For Mg2GeSnO6 (R3), the band gap depends on the strain along [11-20] under uniaxial stress. The aim is a band gap of 4.57 eV, within 0.02 eV. We calculate it with HSE06@PBE in GPAW. Each structure had first been relaxed with a different method, PBE. Only the settings -1, 0, +1 and +2 % can be computed. Values between them are not available.

At 0 %, the starting point, the value is 4.67 eV. The value is above the target. The direction to move is not yet known, so we try +2 %. The result is 4.52 eV. Drawing a straight line through the last two points, we expect the target near +1.3 %. The run at +1 %, the nearest setting, gives 4.60 eV. The settings +1 % and +2 % are neighbours, and the target of 4.57 eV lies between their results. Neither result is within the tolerance. The closest is +1 %, with 4.60 eV. A straight line between the two results reaches the target at about +1.4 %.